# Finding the pressure that gives SiC (R3m) a set density

This section looks at the density of SiC (R3m). We look for the pressure where it equals 3.457 g/cm³, within 0.010 g/cm³. All runs use PET-OMat-S+D3(BJ) in UPET. Only the following settings are possible for the runs: 0, 4, 8 and 16 GPa.

The first run is at 0 GPa. It gives 3.244 g/cm³.

It is known that pressure raises the density. The current value is too low, so the next setting was 8 GPa. This run gave 3.354 g/cm³.

From the last two runs, a straight line puts the target near 15.5 GPa. We use 16 GPa, which is nearest. This gives 3.458 g/cm³.

This result is within the tolerance. The search took three runs in total.